This section searches 14 sheets that contain molybdenum for an energy above the bulk of 0.11 J/m², with a tolerance of 0.01 J/m². We compute the energy above the bulk of one candidate after another with rev-vdW-DF2 in VASP 6.6.1.

The starting point is the layer spacing of each candidate, which earlier calculations supply as follows.

\begin{tabular}{lr}
\hline
candidate & layer spacing (Å) \\
\hline
WMo3O12 & 7.25 \\
TaMoS4 & 6.08 \\
WMoSeS3 & 6.30 \\
ReWMoS6 & 6.13 \\
VMoS4 & 6.00 \\
TaMoO4 & 4.95 \\
WMoBr4O4 & 8.48 \\
WMoS4 & 6.20 \\
TaMoSe4 & 6.37 \\
TaWMo2S8 & 6.04 \\
MoSe2 & 6.50 \\
ReMoSe4 & 6.57 \\
WMoSe4 & 6.53 \\
Mo4Te2SeS5 & 6.63 \\
\hline
\end{tabular}

The choice of the next candidate follows a trend seen in earlier results for sheets that contain molybdenum: a larger layer spacing mostly comes with a lower energy above the bulk.

For TaMoS4, our first candidate, the calculation yields 0.43 J/m². Since the result exceeds the target, the next candidate has a larger layer spacing. We take WMoBr4O4 (8.48 Å) and find 0.11 J/m². This crystal matches the target 0.11 J/m² and ends the search after two runs.